Which of 10 crystals with the Heusler structure has a Fermi velocity of 12.6 ×10⁵ m/s, within 0.3 ×10⁵ m/s? Calculations with PBEsol in GPAW answer this, one candidate at a time.

The table below gives the mean nearest-neighbour distance of every candidate, taken from earlier calculations.

```
candidate,mean nearest-neighbour distance (Å)
GaFe2Co,2.4651
FeCo2Si,2.4100
Ni2AuPb,2.6911
Al2RhRu,2.5784
In2NiAg,2.8093
LiGa2Ni,2.5333
Ni2AuGe,2.5698
MgZn2Ag,2.7335
Ni2AuSn,2.6472
GaNi2Ru,2.5036
```

Previous calculations on crystals with the Heusler structure indicate that the Fermi velocity is mostly higher where the mean nearest-neighbour distance is larger. This relation, limited to crystals with the Heusler structure, is used to choose the next candidate. For the first candidate, FeCo2Si, the Fermi velocity is found to be 2.7 ×10⁵ m/s. Being too low, this points towards a larger mean nearest-neighbour distance. The candidate MgZn2Ag, with a mean nearest-neighbour distance of 2.7335 Å, gives 12.6 ×10⁵ m/s. This is the crystal that was sought, and the search ends here.